**Crystals that contain sulfur: identification of a crystal with a specified band gap**

Target: band gap of 4.9 eV, within 0.1 eV, among 15 crystals that contain sulfur. Method G0W0@PBE, program ABINIT, one candidate per run. Prior to these calculations, all structures had been relaxed with PBEsol. The mean atomic mass, already known, is listed for each candidate:

| candidate | mean atomic mass (u) |
|---|---|
| Ba3SeS2 (P-6m2) | 92.5 |
| Zn2SeS (P3m1) | 60.4 |
| ZnS (wurtzite) | 48.7 |
| Mg2ZnS3 (P-3m1) | 35.0 |
| BaCa2S3 (P-3m1) | 52.3 |
| MgS (NiAs type) | 28.2 |
| KAuS (Cmcm) | 89.4 |
| LiAuH2S2 (Pm) | 45.0 |
| Cd2HgS3 (P3m1) | 86.9 |
| MgZnS2 (P-4m2) | 38.5 |
| K2S (antifluorite) | 36.8 |
| CsKS (half-Heusler) | 68.0 |
| PtS (P4_2/mmc) | 113.6 |
| Mg3Te2S (P3m1) | 60.0 |
| MgS (rock salt) | 28.2 |

Previous results show that, for crystals that contain sulfur, the mean atomic masses and band gaps mostly move in opposite directions: a higher mean atomic mass goes with a smaller band gap. The choice was made accordingly.

First run, ZnS: band gap 3.4 eV.

To raise the value, MgS (NiAs type) is calculated (mean atomic mass 28.2 u, lower): 4.9 eV.

The crystal sought is therefore this one. No further candidates were examined.